We search 13 crystals that contain sulfur for a band gap of 1.786 eV within 0.060 eV, running HSE06@PBE in GPAW 26.7.0 on one candidate after another. The crystal structures come from an earlier relaxation with PBEsol. The table below lists the known mean atomic mass of each candidate.

| candidate | mean atomic mass (u) |
|---|---|
| Zn2CdHgS4 (P3m1) | 71.50 |
| YAuSO (P3m1) | 83.48 |
| ZnAlPS (R3m) | 38.85 |
| OsSbS (P2_1/c) | 114.68 |
| MgCdSeS (I2_12_12_1) | 61.94 |
| ZnCd2SeS2 (P3m1) | 72.22 |
| Si2SnS6 (C2) | 40.80 |
| Ca3MgS4 (Pm-3m) | 34.10 |
| Rb2Se2SN2O3 (Pm) | 43.69 |
| Zn4SeS3 (Pm) | 54.58 |
| Na6LiAgS4 (C2/m) | 31.75 |
| K5AgS3 (P-62m) | 44.39 |
| KBiS2 (R-3m) | 78.05 |

Within crystals that contain sulfur, a higher mean atomic mass mostly means a smaller band gap, as earlier results show. This trend steers the selection.

1. Starting with Zn4SeS3, we obtain 2.984 eV.
2. Above target. Next comes YAuSO, with a higher mean atomic mass (83.48 u), and the result is 1.189 eV.
3. A linear estimate places the target at about 73.87 u in mean atomic mass, so we run ZnCd2SeS2, whose mean atomic mass of 72.22 u is nearest. The result is 1.585 eV.
4. From the last two results, a linear estimate gives a mean atomic mass of about 66.50 u. The closest candidate left is MgCdSeS (61.94 u), which gives 2.711 eV.
5. Fitting a straight line to the last two points gives a mean atomic mass of roughly 70.38 u. Of the remaining crystals, Zn2CdHgS4 comes closest at 71.50 u. It yields 1.811 eV.

This crystal fits the target of 1.786 eV, and the search stops here.